The target is a mean nearest-neighbour distance of 2.619 Å for Fe3Pt (Cu3Au type), within 0.009 Å, and the setting to find is the strain along [110] under uniaxial stress. The runs used r2SCAN in VASP 6.6.1. The available settings for runs are 0, +1.5, +3 and +4.5 %, and no others.

Run one, at +4.5 %: 2.591 Å. With the first run at the limit of the range giving a value that was too low, every remaining setting lies on one side of it. Next in line was +3 %, which gave 2.595 Å.

The last step went the right way but not far enough, so the next run is at +1.5 %, further on. It gives 2.602 Å. Right direction, too short a step. Going further, to 0 %, gives 2.647 Å. No setting reaches the target of 2.619 Å within the tolerance. The target lies between the results for 0 % and +1.5 %, which are neighbouring settings, but neither result is close enough. The closest is +1.5 %, at 2.602 Å. A straight line between the two results reaches 2.619 Å at about +0.9 %.

The table lists every run from the steps above, in order.

| strain (%) | mean nearest-neighbour distance (Å) |
|---|---|
| 4.5 | 2.591 |
| 3 | 2.595 |
| 1.5 | 2.602 |
| 0 | 2.647 |